HSE03 calculations in VASP are run on 8 crystals of three elements, one at a time, until one shows a minimum direct gap of 1.92 eV within 0.05 eV. All structures were taken from an earlier relaxation with PBE+D3(BJ). The candidates and their known mean atomic masses:

```
candidate	structure	mean atomic mass (u)
GaIn3Se4	Pm	91.3
CuAuBr2	P-4m2	105.1
GeSiC2	P-6m2	31.2
Ga2TeSe	R3m	86.5
SiSeS	P3m1	46.4
In2TeSe	R3m	109.1
Al2TeSe	R3m	65.1
LaTaCl8	P2	60.3
```

Among crystals of three elements, a higher mean atomic mass has mostly gone with a smaller minimum direct gap in earlier results, and the search uses this.

We begin with GaIn3Se4. Its minimum direct gap comes out as 0.89 eV. The result lies below the target. A crystal with a lower mean atomic mass comes next, Al2TeSe (65.1 u), and gives 1.86 eV. By a linear estimate, the target corresponds to a mean atomic mass of about 63.5 u. The next candidate is LaTaCl8, nearest at 60.3 u, which gives 3.00 eV. The search is complete without a hit. Its guiding rule, applied to the results, places the mean atomic mass of the wanted crystal between 60.3 u and 65.1 u. All untried candidates fall outside this window. The closest value, 1.86 eV, was found for Al2TeSe.